This search looked for a crystal among 11 crystals that contain tin with a Debye temperature of 111.1 K, within 10.0 K. The Debye temperature was computed one candidate at a time, with MACE-MPA-0 in MACE 0.3.16. Earlier calculations had given the volume per atom for each candidate, as shown in the following table.

```
candidate,structure,volume per atom (Å³)
KSn2BiO6,P4/mmm,13.718
SiSn2Pb,R3m,32.752
MgSnAsP,R3m,26.965
Si3Ge3Sn2,Pc,25.056
Ge3Sn5Pb4,P3m1,34.713
Sn3Se2S,P-3m1,26.819
Si4GeSnC2,I-4,16.102
Zr3Si4SnS2O14,Pm,12.935
LiSnNO,Pca2_1,13.499
CoAgSn8,C222,24.361
Sn3N4,Fd-3m,13.269
```

Since earlier results for crystals that contain tin mostly paired a larger volume per atom with a lower Debye temperature, this was used to decide which candidate to try. For the first candidate, LiSnNO, the Debye temperature was 382.9 K. This was too high, so a crystal with a larger volume per atom was chosen next: SiSn2Pb, whose volume per atom was 32.752 Å³. It gave 143.6 K. To bring the value down, a candidate with a larger volume per atom was needed. The choice was Ge3Sn5Pb4, at 34.713 Å³, and its result was 109.2 K. The result was within the tolerance, so this crystal was the one looked for.